The mean nearest-neighbour distance of BiSbTe3 (single layer) depends on the share of Te replaced by Se. We look for the setting that gives 2.9819 Å, within 0.0100 Å. Each run uses PET-OMat-S in UPET 0.3.1. Our data set gives results at 0, 16.7, 50, 83.3 and 100 % only.

At 100 % the calculation gives 2.8309 Å. With the first run placed at the extreme end of the range and its result too low, the search could only move in one direction. 50 % was therefore tried next, giving 2.9120 Å. We draw a straight line through the last two results. It hits the target near 7 %. We run at 0 %, the closest setting, and get 3.0514 Å. A straight line through the last two runs reaches the target at about 25 %. The nearest available setting is 16.7 %. It gives 2.9818 Å. This meets the target of 2.9819 Å. The search ends.